The question here is which biaxial strain in the (001) plane sets the volume per atom of FeNi2Pt (Pmm2) to 12.17 Å³, within 0.03 Å³, and we answer it with PBE calculations in VASP. The available settings are -4.5, -3, -1.5 and 0 %, and no others.

The first run, at 0 %, gives 12.48 Å³.
The value so far is too high. Since stretching a crystal usually gives it more volume, the next run moves to -3 %, which gives 12.15 Å³.
The run at -3 % gives 12.15 Å³, which meets the target of 12.17 Å³. The search takes two runs.
By interpolation, we estimate that exactly 12.17 Å³ lies at about -2.82 %.